Which of 8 magnesium vacancies has a defect formation energy of 4.68 eV, to within 0.30 eV? We calculate the defect formation energy one candidate at a time with PBE+D3(BJ) in VASP. For each candidate the maximum shift of a host atom is already known from earlier calculations:

| candidate | crystal structure | defect | max. shift of a host atom (Å) |
|---|---|---|---|
| MgBr2 | CdI2 type | Mg vacancy, −0.5% biaxial strain in the (0001) plane, cell of 26 atoms | 0.05 |
| MgPbI4 | P-3m1 | Mg vacancy, cell of 23 atoms | 0.09 |
| MgHgI4 | P2_1/m | Mg vacancy, cell of 23 atoms | 1.68 |
| MgSiO3 | R3c | Mg vacancy, cell of 39 atoms | 0.13 |
| MgSnO2 | P2_1/m | Mg vacancy (4-fold site), cell of 31 atoms | 0.51 |
| MgAl2SiO6 | P-3m1 | Mg vacancy, cell of 39 atoms | 0.12 |
| MgCl2 | R-3m | Mg vacancy, +2% biaxial strain in the (0001) plane, cell of 35 atoms | 0.09 |
| MgI2 | CdI2 type | Mg vacancy, cell of 26 atoms | 0.04 |

Among magnesium vacancies, a larger maximum shift of a host atom has in earlier results mostly gone with a higher defect formation energy, and we use this to pick the next candidate.

We start with the Mg vacancy in MgAl2SiO6, which gives 9.26 eV.

Too high, so we pick a smaller maximum shift of a host atom. For the Mg vacancy in MgI2, with 0.04 Å, we get 0.62 eV.

Too low, so we pick a larger maximum shift of a host atom. For the Mg vacancy in MgPbI4, with 0.09 Å, we get 4.64 eV.

This crystal meets the target of 4.68 eV, so the search stops after three runs.